This search covered 11 films that contain iodine and sought an electron affinity of 4.34 eV, within 0.10 eV. Each candidate was calculated individually with r2SCAN using GPAW 26.7.0. The following table lists the candidates together with their band gap, taken from earlier calculations.

```
candidate     crystal structure    film  band gap (eV)
CsBaI3(010)                Pnma  10.5 Å          4.173
Cs2TeI6(111)              Fm-3m  20.1 Å          1.702
Rb2PtI6(111)              Fm-3m  19.3 Å          0.744
LiI(110)              rock salt   4.3 Å          4.556
Cd2PI(11-20)               P3m1   6.5 Å          1.794
CsI3(001)                  Pnma   5.0 Å          2.323
InI(001)                   Cmcm  11.7 Å          2.049
RbKIBr(110)              P4/mmm   6.9 Å          4.822
CaI2(001)                  Pnnm   4.5 Å          4.695
NaI(110)              rock salt  11.3 Å          3.888
BiSeI(010)                 Pnma   4.2 Å          2.385
```

Candidates were chosen according to earlier findings for films that contain iodine, in which a larger band gap mostly accompanied a smaller electron affinity.

1. First, 1.22 eV was obtained for RbKIBr(110).
2. Since the value fell short of the target, the next candidate was chosen with a smaller band gap. The calculation for Rb2PtI6(111) (0.744 eV) yielded 4.96 eV.
3. A linear estimate from the last two results indicated a band gap of about 1.420 eV. The nearest remaining candidate, Cs2TeI6(111) (1.702 eV), yielded 4.27 eV.

After three runs, Cs2TeI6(111) was found to meet the target, with 4.27 eV.